This entry documents a search among 13 crystals that contain titanium for an elastic constant C33 of 483.7 GPa (tolerance 10.0 GPa), evaluating candidates individually with PET-OMat-S in UPET 0.3.1.

The table below lists, for each candidate, the volume per atom obtained in earlier calculations.

```
candidate   structure  volume per atom (Å³)
Ti2AlPt2P         R3m                 17.47
Zr4TiN5          R-3m                 11.64
Li2TiCoAs2      P-4m2                 15.98
KScTi2O6       P4/mmm                 11.57
Ti4MoAs4C        P3m1                 15.51
Ti3NbMo4       P4/mmm                 16.11
TiNb4CN4          R3m                 10.88
TiVN2          P4/mmm                  9.22
ScTi2N       P6_3/mmc                 15.26
TiAl4Co          R-3m                 17.37
Li2ScTiRh4       R-3m                 14.18
Ti2MoCN2         I4mm                 10.00
TiFePdSi2       I-4m2                 14.21
```

Among crystals that contain titanium, a larger volume per atom has mostly gone with a lower elastic constant C33 in earlier results, and the search uses this as a guide.

1. The search starts with TiVN2, which gives 545.9 GPa.
2. The value is above the target. Next comes a crystal with a larger volume per atom: TiNb4CN4, at 10.88 Å³. Its result is 383.6 GPa.
3. A linear estimate from the last two results places the target near a volume per atom of 9.86 Å³. The closest remaining candidate is Ti2MoCN2, at 10.00 Å³, which yields 481.4 GPa.

The search is complete: Ti2MoCN2 reaches 481.4 GPa, within the tolerance.